## Matching a chosen effective electron mass among crystals that contain selenium: a worked exercise

There are 10 candidates, all of them crystals that contain selenium. We want one with an effective electron mass of 0.290 mₑ, accurate to 0.020 mₑ. The calculations use r2SCAN+D3(BJ), run in VASP 6.6.1. Before these calculations, all structures had been relaxed with PBEsol.

For each candidate, the band gap is known from earlier work. We list them here.

| candidate | structure | band gap (eV) |
|---|---|---|
| Cd5SnSe4S2 | P3m1 | 1.00 |
| MgZn2SeS2 | I-4m2 | 2.62 |
| Cd6TeSe5 | R3 | 1.09 |
| GeSeS | I2_12_12_1 | 2.00 |
| Ge2SeS3 | C2 | 2.38 |
| CsInSe3 | P2_1/c | 1.79 |
| Ge2Se3S | C2 | 1.83 |
| Bi2SeCl2O | P-4m2 | 1.17 |
| Cd5HgSe4S2 | P3m1 | 0.59 |
| ZnCd5Se4S2 | P3m1 | 1.18 |

Earlier results for crystals that contain selenium show a trend. Those with a larger band gap mostly have a larger effective electron mass. We use this to guide the choice.

The first candidate is GeSeS. Its effective electron mass comes out as 0.518 mₑ. That value is too high. A smaller band gap should help, so we try Bi2SeCl2O (1.17 eV). The result is 0.291 mₑ. The result agrees with the target 0.290 mₑ within the tolerance. The search ends with this crystal after two runs.